Crystals of space group R3m: selection by transverse speed of sound

Task: find which of 14 crystals of space group R3m has a transverse speed of sound of 2.7 km/s, within 0.1 km/s. The transverse speed of sound is calculated for one candidate at a time with MACE-MPA-0 in MACE. For each candidate, the mean nearest-neighbour distance from earlier calculations is as follows.

| candidate | mean nearest-neighbour distance (Å) |
|---|---|
| Zr2CoAuSn2 | 2.63 |
| AlGaSbP | 2.46 |
| Sc4Al3N7 | 2.15 |
| Si2Ge5Sn3 | 2.52 |
| TiVSiC | 2.20 |
| NbCrSiC | 2.19 |
| GeSe | 2.69 |
| Mg2Zn2CdSe5 | 2.54 |
| VGaC2 | 1.92 |
| Zn4Cd3HgSe8 | 2.54 |
| NbGaC2 | 2.05 |
| TaGaC2 | 2.03 |
| TiNbSiC | 2.28 |
| AlGa2InSb4 | 2.70 |

Earlier results for crystals of space group R3m show that those with a larger mean nearest-neighbour distance mostly have a lower transverse speed of sound. This guides the choice of candidates.

First candidate: Zr2CoAuSn2. Calculated transverse speed of sound: 2.5 km/s. The value falls short of the target. Next is Mg2Zn2CdSe5, which has a smaller mean nearest-neighbour distance (2.54 Å). Result: 2.1 km/s. Against the rule of thumb, the result for Mg2Zn2CdSe5 increased the distance to the target. Mean nearest-neighbour distance does not account for everything, so further candidates are calculated. Since the result is below target, TiNbSiC is chosen for its smaller mean nearest-neighbour distance of 2.28 Å. It gives 3.5 km/s. A straight line through the last two results puts the target at a mean nearest-neighbour distance of about 2.43 Å. Of the remaining candidates, AlGaSbP (2.46 Å) is nearest. It gives 2.7 km/s. That matches the target of 2.7 km/s, so this crystal is the one sought. The search is complete after four runs.